Search among crystals of space group P31m that contain nitrogen for a target minimum optical phonon frequency

Which of 8 crystals of space group P31m that contain nitrogen has a minimum optical phonon frequency of 59.2 cm⁻¹, within 4.0 cm⁻¹? Minimum optical phonon frequency is calculated for one candidate at a time with PBEsol in Quantum ESPRESSO 7.5. The candidates and their known mean atomic mass:

| candidate | mean atomic mass (u) |
|---|---|
| Al6P5N | 28 |
| AlGa3In2N6 | 46 |
| Y3Al2InN6 | 43 |
| GaSb5As2N4 | 74 |
| Al2Ga3InN6 | 38 |
| Sc2AlGa3N6 | 34 |
| Al5GaN6 | 24 |
| GaIn5As2N4 | 71 |

The choice of the next candidate follows a trend seen in earlier results for crystals of space group P31m that contain nitrogen: a higher mean atomic mass mostly comes with a lower minimum optical phonon frequency.

1. The first candidate is Al5GaN6. Its minimum optical phonon frequency is 201.0 cm⁻¹.
2. This is too high, so a crystal with a higher mean atomic mass is next: GaSb5As2N4, with 74 u. It gives 37.0 cm⁻¹.
3. Fitting a straight line to the last two points gives a mean atomic mass of about 67 u. GaIn5As2N4, at 71 u, is the nearest match left. It yields 57.1 cm⁻¹.

This crystal is the one that was looked for.